This section determines the biaxial strain in the (001) plane at which the density of GaAlAs2 (P-4m2) reaches 4.48 g/cm³, within 0.01 g/cm³. The question is answered by calculations with SCAN in GPAW 26.7.0. Only the settings -2, -1, 0, +1 and +2 % are accessible to calculation.

An initial calculation at −2 % yields 4.58 g/cm³. The result so far is too high. The relation that stretching a crystal usually lowers its density determines the side on which the search continues, and the calculation at 0 % yields 4.48 g/cm³. With this result the target of 4.48 g/cm³ is met within the tolerance, and the search is complete.